### Tuning the density of WMoSeS3 (P3m1) by biaxial strain in the (0001) plane

The aim was to find the biaxial strain in the (0001) plane that brings the density of WMoSeS3 (P3m1) to 6.90 g/cm³, within 0.02 g/cm³. I calculated it with PBE+D3(BJ) in GPAW. Calculations are possible at -1.2, 0, +1.2 and +2.4 % only, and at no other setting.

A first calculation at -1.2 % gives 7.18 g/cm³. So far the value is too high. Since stretching a crystal usually lowers its density, I moved to 0 %, which gives 7.04 g/cm³. A straight line through the two latest runs points to about +1.2 %. The nearest available setting is +1.2 %, where I obtained 6.90 g/cm³. The result meets the target of 6.90 g/cm³ within the tolerance, so the search ends after three runs.